This section identifies which of 10 crystals that contain sulfur reaches a volume per atom of 12.21 Å³ to within 0.40 Å³. Each candidate is calculated in turn with PBEsol in VASP 6.6.1.

Below, each candidate is listed with its known mean atomic mass.

```
candidate   structure  mean atomic mass (u)
Ti4CdP4S       I4/mmm                    46
CuHg3S4          Pmm2                    99
La2TeSO         I-4m2                    91
Ag5BiS4Cl2       Amm2                    79
Hg5SeS4          Imm2                   121
ZnHgPbS3           C2                    95
AlAgTeS            Cc                    74
Li2SO          P6_3mc                    15
Sc4S3O3          P2/m                    32
NaLi3S2         Pn-3m                    18
```

For crystals that contain sulfur, earlier results indicate that the volume per atom is mostly larger where the mean atomic mass is higher. This trend guides the search. The calculation begins with ZnHgPbS3 and yields 22.21 Å³. Since the result exceeds the target, the next candidate has a lower mean atomic mass. This is NaLi3S2 (18 u), which gives 17.47 Å³. Being above the target, the result calls for a lower mean atomic mass. The next candidate, Li2SO at 15 u, gives 12.06 Å³. After three runs, the target is met by Li2SO, with 12.06 Å³.